## Tuning of the minimum direct gap of TiSi2O6 (C2) by biaxial strain in the (001) plane

The biaxial strain in the (001) plane at which the minimum direct gap of TiSi2O6 (C2) reaches 4.214 eV within 0.006 eV is sought. It is determined by RPBE calculations with SIESTA. The settings available for runs are limited to -1.5, -0.75, 0, +0.75 and +1.5 %.

The calculation at +0.75 % yields 4.127 eV. Too low. A second run at -0.75 % is needed to establish the direction and gives 4.185 eV. A linear estimate from the last two runs puts the target near -1.50 %. At -1.5 %, the closest setting available, 4.213 eV is obtained. This result lies within the tolerance of the target value, so no further runs were made.